Biaxial strain in the (0001) plane as a control on the density of Pt2Si3 (P6_3/mmc)

We sought the biaxial strain in the (0001) plane at which the density of Pt2Si3 (P6_3/mmc) reached 9.35 g/cm³ to within 0.02 g/cm³, using PBE calculations in the unnamed plane-wave code. Runs were possible only at 0, +0.8, +1.6 and +2.4 %.

We started at 0 %, which gave 9.69 g/cm³. The value was too high. Since stretching a crystal usually lowers its density, the next run used +0.8 %, which gave 9.58 g/cm³. A straight line through the last two runs reached the target at about +2.47 %. The nearest available setting was +2.4 %, which gave 9.36 g/cm³. The value was within the tolerance, which ended the search.